Lattice parameter a of Al3In3As4N2 (P3m1) as a function of pressure

This part of the data set records a search for the pressure that brings the lattice parameter a of Al3In3As4N2 (P3m1) to 3.8361 Å, to within 0.0010 Å, using calculations with PBEsol in VASP. Calculations in this data set can be run only at 0, 0.5, 1 and 1.5 GPa, and no intermediate settings are available.

At 0 GPa, the starting point, the calculation yields 3.8555 Å. The value so far was too high, and since pressure usually shortens the lattice parameters, the search moved to 1 GPa, which gave 3.8362 Å. That result lies close enough to the target of 3.8361 Å, and no further runs were needed.